# Matching a target density within crystals that contain rhodium

The search looks among 8 crystals that contain rhodium for one with a density of 10.5 g/cm³, to within 0.3 g/cm³. Candidates are calculated one after the other with PBEsol in VASP. Already available for all candidates is the mean atomic mass, listed here:

| candidate | structure | mean atomic mass (u) |
|---|---|---|
| Ba2Sr2RhIrO8 | Amm2 | 62 |
| HfRh | CsCl type | 141 |
| RhO2 | fluorite | 45 |
| Cu3AgRh2 | Pm | 84 |
| AlRhMo | Pmmm | 75 |
| Al2PtRh | P4/mmm | 88 |
| CoRh | Amm2 | 81 |
| Pt3Rh | Cu3Au type | 172 |

Among crystals that contain rhodium, a higher mean atomic mass has mostly gone with a higher density in earlier results, and the search uses this as a guide. For the first candidate, AlRhMo, the result is 7.4 g/cm³. Since the value is too low, the search turns to a higher mean atomic mass, choosing Al2PtRh (88 u). It gives 10.6 g/cm³. Since the value is within the tolerance, this crystal is the answer, and no further crystals need to be checked.